# Tuning the shear modulus of Sc4S3O3 (R32) by share of S replaced by Se

Calculations with SevenNet-l3i5 in SevenNet were used to determine the share of S replaced by Se for which Sc4S3O3 (R32) reaches a shear modulus of 27.2 GPa, within 0.6 GPa. Calculations are available only at 0, 33.3, 66.7 and 100 %, so the answer is limited to these settings.

Starting at 0 %, we obtain 37.0 GPa.

With the first run at an extreme setting giving too high a value, there was only one way to go, and 33.3 % was run next, giving 32.8 GPa.

A straight line through the last two runs reaches the target at about 78 %. The nearest available setting is 66.7 %, which gives 27.5 GPa.

With this the target of 27.2 GPa is met within the tolerance, and the search is complete.